### Matching a wanted shear modulus within a set of crystals of two elements

Target: a shear modulus of 62.55 GPa, with a tolerance of 6.00 GPa. Candidates: 9 crystals of two elements. Each is calculated in turn with r2SCAN in VASP 6.6.1.

Earlier calculations give the following values of mean nearest-neighbour distance for the candidates:

```
candidate	structure	mean nearest-neighbour distance (Å)
In2Pd	antifluorite	2.77
CsAu	CsCl type	3.71
PdS	wurtzite	2.33
NbSi2	P6_422	2.57
Ge3C	P-4m2	2.17
Zr3Ga	Cu3Au type	3.07
VIr	P4/mmm	2.66
GeC	wurtzite	1.98
AlPd	CsCl type	2.64
```

The choice is guided by earlier results for crystals of two elements, where a larger mean nearest-neighbour distance mostly went along with a lower shear modulus.

The first candidate is VIr, with a shear modulus of 126.65 GPa. That result is too high, so a crystal with a larger mean nearest-neighbour distance comes next: Zr3Ga, whose mean nearest-neighbour distance is 3.07 Å. It gives 57.25 GPa. This crystal meets the target, and the search ends after two runs.